The task is to find, among 15 crystals of three elements, a crystal whose longitudinal speed of sound is 2.7 km/s within 0.2 km/s. Each candidate is calculated in turn with CHGNet 0.3.0, using the chgnet package.

The mean nearest-neighbour distance of every candidate is already known from earlier calculations. The table lists these values.

| candidate | mean nearest-neighbour distance (Å) |
|---|---|
| Mn3SeO6 (R-3) | 1.941 |
| TaSO (Cmmm) | 2.186 |
| Hf4C3N (Pm-3m) | 2.310 |
| CsMnF3 (cubic perovskite) | 2.370 |
| Cs2SnF6 (P-3m1) | 2.278 |
| Sc2Si2O7 (C2/m) | 1.723 |
| Sr3BiN (Pm-3m) | 2.844 |
| Mg3CdO4 (Pm-3m) | 2.222 |
| Tl2SnF6 (P-3m1) | 2.229 |
| ZnTeO4 (P2/c) | 1.946 |
| CdCoO2 (P4/mmm) | 2.271 |
| ZnCd3Se4 (P-43m) | 2.569 |
| Al2BAs3 (P3m1) | 2.292 |
| HfGeO4 (I-4m2) | 1.949 |
| MgCr2O4 (spinel) | 2.010 |

Earlier results for crystals of three elements show that those with a larger mean nearest-neighbour distance mostly have a lower longitudinal speed of sound. This guides the choice of the next candidate. The calculation for Sc2Si2O7, the first candidate, gives 8.1 km/s. Too high, so we move to a larger mean nearest-neighbour distance. For ZnCd3Se4, with 2.569 Å, the result is 3.2 km/s. The result is too high. With a larger mean nearest-neighbour distance of 2.844 Å, Sr3BiN is next and gives 2.8 km/s. The match is within the tolerance, so the search over crystals is complete.